# Finding the share of Cd replaced by Lu that gives CdS (rock salt) a target lattice parameter a

We look for the share of Cd replaced by Lu at which CdS (rock salt) has a lattice parameter a of 5.3968 Å, within 0.0010 Å, using PBEsol calculations in the unnamed plane-wave code. Calculations are available only at the following settings: 0, 3.7, 6.25 and 12.5 %.

Starting at 12.5 %, the run gives 5.4250 Å. Starting at an extreme setting gave a value above the target. The remaining candidates therefore all lie on one side, and 3.7 % is tried next. The result is 5.4056 Å.

The last step went the right way but not far enough, so 0 % comes next. It gives 5.3971 Å. With this value inside the tolerance, no further runs are needed.